At which share of As replaced by P does the mean nearest-neighbour distance of AlGaSbAs (P3m1) reach 2.5037 Å, within 0.0040 Å? Calculations with PBE in VASP 6.6.1 answer this. Results can be obtained at 0, 33.3, 66.7 and 100 % only.

The first run is at 66.7 % and gives 2.4846 Å. The result lies below the target. The direction is not yet known from a single run. A second run at 100 % gives 2.4684 Å.

Joined by a straight line, the last two runs reach the target at about 27 %. So the next run is at 33.3 %, the nearest setting available. It gives 2.5017 Å. This is within the tolerance of the target. The search ends with three runs in total.